The search covers 15 crystals that contain molybdenum, with a target volume per atom of 16.279 Å³ and a tolerance of 0.200 Å³. Calculations are made with PBE in Quantum ESPRESSO, one candidate at a time.

For each candidate, the known mean atomic mass is given in the following table.

```json
[
  {"candidate": "W2Mo", "structure": "P-3m1", "mean atomic mass (u)": 155},
  {"candidate": "Na2ReMoO6", "structure": "R-3", "mean atomic mass (u)": 42},
  {"candidate": "MoP", "structure": "WC type", "mean atomic mass (u)": 63},
  {"candidate": "NbWMo6", "structure": "Pmmm", "mean atomic mass (u)": 107},
  {"candidate": "NbW2Mo2", "structure": "Cm", "mean atomic mass (u)": 130},
  {"candidate": "Ba2ZnMoO6", "structure": "Fm-3m", "mean atomic mass (u)": 53},
  {"candidate": "TaMo3N4", "structure": "R-3m", "mean atomic mass (u)": 66},
  {"candidate": "Ru6WMo", "structure": "P-6m2", "mean atomic mass (u)": 111},
  {"candidate": "ZrTi2MoC4", "structure": "C2/m", "mean atomic mass (u)": 41},
  {"candidate": "PdMoGe", "structure": "P-62m", "mean atomic mass (u)": 92},
  {"candidate": "LaMoGe3", "structure": "P6_3/mmc", "mean atomic mass (u)": 91},
  {"candidate": "Ru2Mo2As3C", "structure": "P3m1", "mean atomic mass (u)": 79},
  {"candidate": "Nb3MoN4", "structure": "P-6m2", "mean atomic mass (u)": 54},
  {"candidate": "TaMoCN", "structure": "P3m1", "mean atomic mass (u)": 76},
  {"candidate": "TiTaMo2", "structure": "Heusler", "mean atomic mass (u)": 105}
]
```

Earlier results for crystals that contain molybdenum show that those with a higher mean atomic mass mostly have a larger volume per atom. This is used to guide the choice of candidates.

The search starts with TaMoCN, for which 10.774 Å³ is obtained. Too low. A higher mean atomic mass is chosen next, that of NbW2Mo2 (130 u), which yields 16.284 Å³. The search among the crystals ends here, since this one fulfils the condition.